Question: at which shear strain between [100] and [001] does the mean nearest-neighbour distance of HfO2 (P4_2/nmc) reach 2.0534 Å, within 0.0005 Å? The answer is obtained from PBE calculations in VASP 6.6.1. Calculations are available only at 0, +1.5, +3 and +4.5 %.

Run 1: 0 %, result 2.0635 Å.

Run 1 was placed at a boundary setting and returned a value above the target. All remaining candidates lie on one side of it. The next run, at +3 %, returned 2.0571 Å.

A straight line through the last two runs reaches the target at about +4.7 %. The nearest available setting is +4.5 %, which gives 2.0536 Å.

The value of 2.0536 Å at +4.5 % lies within the tolerance, and the search ends after three runs.

Complete list of runs, in order of execution:

```
strain (%)  mean nearest-neighbour distance (Å)
0                                        2.0635
3                                        2.0571
4.5                                      2.0536
```